# Searching films that contain oxygen for a target ionisation energy

Which of 10 films that contain oxygen has an ionisation energy of 9.041 eV, within 0.200 eV? The ionisation energy is calculated with HSE06 in the unnamed plane-wave code, one candidate at a time. Earlier calculations give the following values of mean nearest-neighbour distance for the candidates.

```
candidate         crystal structure    film  mean nearest-neighbour distance (Å)
Sr2TiO4(100)                 I4/mmm   5.8 Å                               2.0844
NbBiO4(110)                  Cmc2_1  11.3 Å                               1.9655
ZnGeO3(10-11)                   R-3   4.1 Å                               1.8764
MgVO3(010)                     Cmcm  15.2 Å                               1.8107
Sr2ScBiO6(11-20)                R-3   8.7 Å                               2.0961
Ba4P2O(110)                    Cmce  13.0 Å                               2.8101
In2O3(11-20)                   R-3c  11.0 Å                               2.0923
SiO2(100)                    rutile   8.4 Å                               1.7233
BiVO4(101)                   I4_1/a   4.7 Å                               1.7591
Nb2Cu3O8(001)                   P-1  11.5 Å                               1.8743
```

The choice is guided by a trend seen earlier for films that contain oxygen. Those with a larger mean nearest-neighbour distance mostly show a lower ionisation energy. We start with ZnGeO3(10-11). Its ionisation energy comes out as 7.397 eV. The result is too low. We move to a crystal with a smaller mean nearest-neighbour distance, SiO2(100) (1.7233 Å), which gives 9.972 eV. A straight line through the last two results puts the target at a mean nearest-neighbour distance of about 1.7787 Å. Of the crystals left, BiVO4(101) comes nearest, at 1.7591 Å, and gives 7.571 eV. No crystal was found. Over three runs, the results narrowed the expected mean nearest-neighbour distance to the range from 1.7233 Å to 1.7591 Å, and the rule used for the search points to the same range. None of the remaining candidates has a mean nearest-neighbour distance there. SiO2(100) came closest, with 9.972 eV.